We determine at what shear strain between [110] and [001] the Fermi velocity of CoSi2 (fluorite) comes to 7.741 ×10⁵ m/s within a tolerance of 0.020 ×10⁵ m/s. The calculations are carried out with r2SCAN+rVV10 in the unnamed code. Only the settings 0, +2.25, +4.5 and +6.75 % are admissible in the runs, which means that the search proceeds over these values alone.

At +6.75 %, the starting point of the search, the result is 7.481 ×10⁵ m/s. The extreme setting used in the first run produced a value that was too low, which leaves only one side of the range open. The run with +2.25 % follows and gives 7.755 ×10⁵ m/s. This lies within the tolerance around the target of 7.741 ×10⁵ m/s, so the search ends here after two runs. An interpolation between the calculated points indicates that the value would equal 7.741 ×10⁵ m/s at roughly +2.48 %.